ZnGeO3 (R3c) and biaxial strain in the (10-10) plane: a step-by-step search for a wanted density

The task is to find the biaxial strain in the (10-10) plane at which ZnGeO3 (R3c) has a density of 6.51 g/cm³, give or take 0.02 g/cm³. We use PET-OMat-S+D3(BJ) in UPET 0.3.1 and try one setting after another. Only -2, -1, 0, +1 and +2 % are available as settings for the runs, and any answer must be chosen from among them.

To get started, we calculate at 0 % and obtain 6.33 g/cm³. Since the result so far is too low and since stretching a crystal usually lowers its density, the sensible next step is -1 %. Running it gives 6.42 g/cm³. From a linear estimate based on the latest two runs, the target should be reached at about -2.0 %. We choose -2 % as the nearest setting and obtain 6.50 g/cm³. That result is close enough to the target, 6.51 g/cm³, and the search ends after three runs.